At what pressure does Ni3Pt (Cu3Au type) reach a lattice parameter a of 3.6331 Å, to within 0.0020 Å? I run PET-OMat-S calculations in UPET to answer that. Keep in mind that the setup allows 0, 2, 4, 6 and 8 GPa and nothing else.

The first run, at 0 GPa, gives 3.6454 Å. At this point the result is too high, and pressure usually shortens the lattice parameters. That points to 4 GPa, and the run there gives 3.6221 Å. A straight line through the last two runs reaches the target at about 2.1 GPa. The nearest setting available is 2 GPa, and it gives 3.6336 Å. That result is close enough to 3.6331 Å, and the search ends after three runs.

I put all the runs described so far into the following table, in the order I made them.

| pressure (GPa) | a (Å) |
|---|---|
| 0 | 3.6454 |
| 4 | 3.6221 |
| 2 | 3.6336 |